The question considered here is at which strain along [0001] under uniaxial stress the uniaxial stress of SiGe3 (P-6m2) reaches 2.98 GPa, to within 0.30 GPa. It is answered by calculations with PBEsol in GPAW 26.7.0. Only the settings -2, -1, +1 and +2 % are accessible to calculation.

A first calculation at −1 % yields −1.61 GPa. At this stage the result is too low. It is known that more stretching needs more tensile stress, and the search therefore moves to +1 %, where the value is 1.57 GPa. On a linear estimate from the preceding two runs, the target should be met near +1.9 %. The next run is at +2 %, the nearest setting available, and gives 3.09 GPa. It agrees with the target of 2.98 GPa within the tolerance, which concludes the search.